The target is a strain normal to the plane of 2.36 % for Ba2LaNbO6 (C2/m), within 0.20 %, and the setting to find is the biaxial strain in the (001) plane. The runs used PET-OMAD-S+D3(BJ) in UPET 0.3.1. We can only run the calculations at -2, -1, +1 and +2 %.

Run one, at +2 %: −2.12 %.

The value so far is too low. Since a crystal that is stretched in a plane usually gets thinner across it, the next run was +1 %, which gave −1.10 %.

A linear estimate through the last two runs gives about −2.4 %. −2 % is the nearest setting there, with 2.30 %.

That is close enough to 2.36 %, so no further runs are needed.